## Transverse strain of Sb2Te3 (R-3m) as a function of strain along [1-100] under uniaxial stress

Below, the strain along [1-100] under uniaxial stress is varied for Sb2Te3 (R-3m) until its transverse strain lies within 0.1 % of -0.5 %. The calculations were done in VASP with optB88-vdW. Keep in mind that runs exist for -1.6, -0.8, +0.8 and +1.6 % only.

At -0.8 %, the first run gives 0.3 %.

We know that a crystal that is stretched in one direction usually shrinks across it. With the value too high, the next run uses +1.6 % and gives -0.6 %.

That is close enough to the target of -0.5 %, and the search ends after two runs.

An interpolation between the runs suggests that exactly -0.5 % corresponds to about +1.333 %.